**Screening crystals of space group Pmmn that contain sulfur for a crystal with a given lattice parameter c**

We search among 8 crystals of space group Pmmn that contain sulfur for a crystal with a lattice parameter c of 8.146 Å, within 0.100 Å. We calculate the lattice parameter c for one candidate at a time with LDA in SIESTA.

The candidates and their known mean atomic mass are as follows.

\begin{tabular}{lr}
\hline
candidate & mean atomic mass (u) \\
\hline
CdPbS2 & 95.93 \\
MoSnS4 & 57.15 \\
Hg2TeS & 140.21 \\
TaMoS4 & 67.52 \\
MgPbS2 & 73.91 \\
WMoS4 & 68.01 \\
ZnPbS2 & 84.17 \\
VMoS4 & 45.86 \\
\hline
\end{tabular}

Earlier results for crystals of space group Pmmn that contain sulfur show that those with a higher mean atomic mass mostly have a larger lattice parameter c, and this guides the choice of candidates. The search begins with VMoS4, which yields 5.420 Å. The value falls short of the target. We therefore choose CdPbS2, whose mean atomic mass is higher at 95.93 u, and obtain 7.916 Å. To bring the value up, we move to Hg2TeS, which has a higher mean atomic mass (140.21 u). Its result is 8.126 Å. This makes it the crystal sought, and the search stops here.